The question: which of 10 crystals of space group P-3m1 that contain nitrogen has a transverse speed of sound of 4.0 km/s, within 0.1 km/s? We calculate the transverse speed of sound with PET-OMAD-S in UPET, one candidate at a time. Each candidate's mean atomic mass is known in advance, and the table lists it.

| candidate | mean atomic mass (u) |
|---|---|
| YGa2N3 | 45.1 |
| Hf2VN3 | 75.0 |
| MgCu2N2 | 35.9 |
| Hf2TiC2N | 73.8 |
| HfW2N3 | 98.0 |
| Hf4Ta2CN5 | 96.5 |
| HfMoCN | 75.1 |
| Ti3CN2 | 30.6 |
| TiNb2N3 | 45.9 |
| CaMg2N2 | 23.3 |

We can use a trend from earlier results. For crystals of space group P-3m1 that contain nitrogen, the transverse speed of sound is mostly lower where the mean atomic mass is higher.

We begin with HfMoCN, which gives 3.7 km/s. Too low, so we move to a lower mean atomic mass and try Hf2TiC2N (73.8 u), which gives 4.0 km/s. This is the crystal we were looking for, found after two runs.